### Search over pressure for a target density in SrZrAl2O6 (P4/mmm)

For SrZrAl2O6 (P4/mmm), the goal is a density of 5.340 g/cm³ within 0.010 g/cm³, and the pressure that gives it is sought through SevenNet-0 calculations in SevenNet. The available settings were limited to 0, 3, 6 and 9 GPa.

The first run, at 0 GPa, gives 5.260 g/cm³. The value so far is too low. Since pressure raises the density, the next setting is 6 GPa, which gives 5.412 g/cm³. A straight line through the last two runs reaches the target at about 3.2 GPa. The nearest available setting is 3 GPa, which gives 5.337 g/cm³. That result lies close enough to 5.340 g/cm³, so no further run is needed.